# Picking a crystal by its density from crystals of two elements

Suppose we need a density of 7.012 g/cm³, within 0.300 g/cm³, and have 12 crystals of two elements to choose from. Using PBEsol+D4 in VASP, we calculate the density of one candidate after another.

For guidance we use the mean atomic mass, which is known for all candidates:

| candidate | mean atomic mass (u) |
|---|---|
| InPd (CsCl type) | 110.6 |
| MnO2 (P-3m1) | 29.0 |
| TiO (NiAs type) | 31.9 |
| LaP (rock salt) | 84.9 |
| SnO (P4/nmm) | 67.4 |
| CdF2 (fluorite) | 50.1 |
| TiB2 (P6/mmm) | 23.2 |
| Li2O (antifluorite) | 10.0 |
| PtTe (R-3m) | 161.3 |
| WS2 (P6_3/mmc) | 82.7 |
| SnTe3 (Fm-3m) | 125.4 |
| ZnS (P6_3mc) | 48.7 |

In earlier results for crystals of two elements, the density mostly rises with the mean atomic mass, so a higher mean atomic mass points to a higher density. This guides our choice.

The first candidate is WS2, with a density of 8.093 g/cm³. Too high. We pick a crystal with a lower mean atomic mass, SnO (67.4 u), and get 6.811 g/cm³. This crystal meets the target within the tolerance, and the search ends after two runs.